Problem: at which biaxial strain in the plane normal to [001] does the volume per atom of Cu3SbS4 (I-42m) reach 19.03 Å³, within 0.01 Å³? Calculations with PBEsol in the unnamed plane-wave code answer this. Only the following settings are available for calculation: 0, +0.75, +1.5 and +2.25 %.

Starting at +1.5 % gives 19.13 Å³.

With the value too high, the next setting is chosen on the side indicated by physics: stretching a crystal usually gives it more volume. This gives 0 %, with the result 18.95 Å³.

Fitting a straight line to the last two runs gives roughly +0.67 %. The closest setting is +0.75 %, where the value is 19.04 Å³.

This meets the target 19.03 Å³ within the tolerance. The search ends, having taken three runs.

The table below collects every run described so far, in the sequence in which they were performed.

| strain (%) | volume per atom (Å³) |
|---|---|
| 1.5 | 19.13 |
| 0 | 18.95 |
| 0.75 | 19.04 |